**Matching a desired effective electron mass among crystals of space group P3m1**

One of 12 crystals of space group P3m1 is wanted with an effective electron mass of 0.22 mₑ, within 0.03 mₑ. Candidates are calculated one at a time with PBE, using SIESTA 5.4.2.

Earlier calculations already provide the minimum direct gap of each candidate, listed in the table below.

| candidate | minimum direct gap (eV) |
|---|---|
| Al3SbAsP | 0.611 |
| Al3Ga3As5P | 0.957 |
| Na2CuBr2Cl | 1.513 |
| Si7SnC8 | 2.276 |
| LuScO3 | 3.888 |
| ZrHfSnO6 | 2.944 |
| LaYO3 | 4.438 |
| La5ScO9 | 3.326 |
| Zn5GeO6 | 0.989 |
| Li2CuBr2Cl | 1.958 |
| K2CuBr2Cl | 1.453 |
| MgBe3O4 | 4.561 |

The choice is guided by a trend seen in earlier results for crystals of space group P3m1: those with a larger minimum direct gap mostly have a larger effective electron mass as well.

For Al3Ga3As5P, the first crystal tried, the result is 0.07 mₑ. Being too low, the result points towards a larger minimum direct gap, so Na2CuBr2Cl is tried next. Its minimum direct gap is 1.513 eV, and it yields 0.31 mₑ. A linear estimate places the target at a minimum direct gap of around 1.304 eV, so the next candidate is K2CuBr2Cl, whose minimum direct gap is 1.453 eV. It gives 0.37 mₑ. Contrary to the rule of thumb, K2CuBr2Cl lands further from the target, a reminder that the minimum direct gap does not tell the whole story. The search continues from here. Since the value is above the target, the search moves to a crystal with a smaller minimum direct gap, namely Zn5GeO6 (0.989 eV), which gives 0.21 mₑ. This result is close enough to the target of 0.22 mₑ, which makes this crystal the one sought.